Tuning SiGe2Sn3N8 (C2/m) to a target minimum direct gap by way of the strain along [001] under uniaxial stress

Target: a minimum direct gap of 1.11 eV for SiGe2Sn3N8 (C2/m), within 0.01 eV, to be reached by adjusting the strain along [001] under uniaxial stress. Runs use PBEsol in VASP. Possible settings: -1, 0, +1 and +2 % only.

A first calculation at 0 % yields 1.07 eV. Too low, with no direction known from one run. Second run at +1 %: 1.01 eV. A linear estimate from the last two runs points to about −0.7 %. The closest available setting, −1 %, gives 1.11 eV. Close enough to 1.11 eV, and the search stops here.